The question is at which biaxial strain in the (100) plane the minimum optical phonon frequency of WMo (Cmmm) reaches 130.75 cm⁻¹, within 0.60 cm⁻¹. I answered it with PBE calculations in SIESTA 5.4.2. The runs are limited to -2, -1, 0, +1 and +2 %.

At 0 %, the first result is 138.59 cm⁻¹. The value is above the target. With a single run the direction is unclear, so I tried -2 %. That gives 142.12 cm⁻¹.

The last step moved the result away from the target. +1 %, on the opposite side, gives 134.13 cm⁻¹. The linear estimate from the last two runs is about +2.3 %. I used +2 %, the closest setting, and got 130.75 cm⁻¹. This one is within the tolerance. The search is finished.